We have 13 zinc vacancies and want one with a defect formation energy of 5.46 eV, give or take 0.10 eV. The defect formation energy is obtained from PBE calculations in VASP, for one candidate after another. The following table collects the outward shift of the neighbours of the candidates, as found in earlier calculations.

```
candidate,crystal structure,defect,mean outward shift of neighbours (Å)
Zn2Ni3O8,P6_3mc,"Zn vacancy (4-fold site), cell of 25 atoms",0.02
ZnCd3Te2Se2,Cmm2,"Zn vacancy, cell of 31 atoms",-0.12
Mg5Zn2O7,C2/m,"Zn vacancy, cell of 27 atoms",0.12
ZnO,zinc blende,"Zn vacancy, cell of 31 atoms",0.21
ZnS,P6_3mc,"Zn vacancy (site 2 of 2), cell of 31 atoms",-0.03
Zn3CdO4,P3m1,"Zn vacancy (site 3 of 3), cell of 31 atoms",0.21
Zn4CdS5,R3m,"Zn vacancy (site 1 of 4), cell of 29 atoms",-0.04
Zn4CdSeS4,Imm2,"Zn vacancy (site 2 of 4), cell of 29 atoms",0.02
Zn5SeS4,I-4,"Zn vacancy (next to 3 S and 1 Se), cell of 29 atoms",-0.06
Zn5CdSeS5,P3m1,"Zn vacancy (site 1 of 5), cell of 35 atoms",-0.03
Zn2Cd3HgSe6,P3m1,"Zn vacancy (site 1 of 2), cell of 35 atoms",0.00
MgZn3O4,P-43m,"Zn vacancy, cell of 31 atoms",0.22
Zn5TeC2,P-62m,"Zn vacancy (site 2 of 2), −2% biaxial strain in the (0001) plane, cell of 23 atoms",0.04
```

Among zinc vacancies, a larger outward shift of the neighbours has mostly gone together with a higher defect formation energy in earlier results, and we use this to choose. The first candidate is the Zn vacancy in Zn2Ni3O8, with a defect formation energy of 4.59 eV. Since this falls short, we choose a candidate with a larger outward shift of the neighbours, namely the Zn vacancy in Zn5TeC2 (0.04 Å). Its result is 1.79 eV. Here the rule of thumb fails, since the Zn vacancy in Zn5TeC2 moves the result away from the target. We bear in mind that the outward shift of the neighbours is not all that counts and continue. To bring the value up, we pick the Zn vacancy in MgZn3O4, whose outward shift of the neighbours of 0.22 Å is larger. This yields 5.53 eV. Since the result lies within the tolerance, this is the crystal sought and no further candidates need checking.